Among 11 crystals that contain aluminium, we are looking for one whose volume per atom is 22.302 Å³, to within 0.700 Å³. Each candidate is calculated in turn with MACE-MPA-0+D3(BJ) in MACE 0.3.16. Here is the mean atomic mass of each candidate, known before the search begins.

| candidate | structure | mean atomic mass (u) |
|---|---|---|
| Y2AlGaN4 | Cmmm | 41.32 |
| Al3P2N | P3m1 | 26.15 |
| AlCd2AuTe4 | I-42m | 119.90 |
| Na2Al2SeS3 | C2 | 34.39 |
| YAlO3 | Pnma | 32.78 |
| Al6GaP7 | Cm | 32.03 |
| Al2GaAs3 | Imm2 | 58.08 |
| AlAgS2 | I-42d | 49.74 |
| Al4In4Te2Se3S3 | P3m1 | 72.22 |
| AlH3O3 | P2_1/c | 11.14 |
| YAl2Ga2InN6 | P1 | 40.10 |

For crystals that contain aluminium, earlier results point to a simple trend: the mean atomic mass and the volume per atom tend to rise together, so a higher mean atomic mass mostly means a larger volume per atom. That trend guides our choice.

First up is Al3P2N. Its volume per atom is 16.669 Å³. The value lies below the target, so we turn to AlAgS2, whose mean atomic mass of 49.74 u is higher. It comes out at 20.862 Å³. A linear estimate from the last two results suggests a mean atomic mass of roughly 57.84 u. Al2GaAs3, with 58.08 u, is the nearest candidate left, and its result is 22.817 Å³. This is the crystal we were looking for.